Calculations with PET-OMat-S+D3(BJ) in UPET 0.3.1 are used to find the pressure that brings the volume per atom of Li2TiPbO4 (I-4m2) to 11.91 Å³, within 0.04 Å³. Calculations can be done at 0, 2, 4 and 6 GPa and at no other setting.

The first run, at 0 GPa, gives 12.38 Å³.
It is known that pressure lowers the volume per atom. With the current value too high, the search continues at 4 GPa, which yields 11.98 Å³.
Since the last step fell short, the next run goes further, to 6 GPa, and gives 11.80 Å³.
The search ends without a setting within the tolerance. Between 4 GPa and 6 GPa, which are adjacent, the result crosses 11.91 Å³, and 4 GPa comes closest with 11.98 Å³. Interpolating linearly between them gives roughly 4.8 GPa.